## Computational screening of crystals that contain selenium by elastic constant C11

Using SIESTA 5.4.2 with vdW-DF-C09, elastic constant C11 is calculated candidate by candidate to find which of 10 crystals that contain selenium reaches 30.69 GPa within 4.00 GPa.

Previously calculated values of the volume per atom for all candidates are collected in the table that follows.

```
candidate,structure,volume per atom (Å³)
MgSe,zinc blende,26.83
PdSe2,Pa-3,20.09
K2Se,antifluorite,36.48
AlGaSe5,I-4,24.15
CsKCdSe2,P-4m2,34.64
Cs2HgSe,Heusler,36.02
PtSeS,P-3m1,18.94
CdSe,zinc blende,28.82
Li2Se,antifluorite,18.04
ZrSnSe4,P-3m1,25.38
```

Within crystals that contain selenium, previous results link a larger volume per atom mostly to a lower elastic constant C11. The next candidate is chosen with this in mind. First in line is PdSe2, with an elastic constant C11 of 120.96 GPa. Since the value is too high, CsKCdSe2 is tried next, having a larger volume per atom of 34.64 Å³. It yields 36.04 GPa. A straight line through the last two results puts the target at a volume per atom of about 35.56 Å³. Closest among those left is Cs2HgSe (36.02 Å³), which gives 29.82 GPa. The result matches the target of 30.69 GPa, so this crystal is the one sought.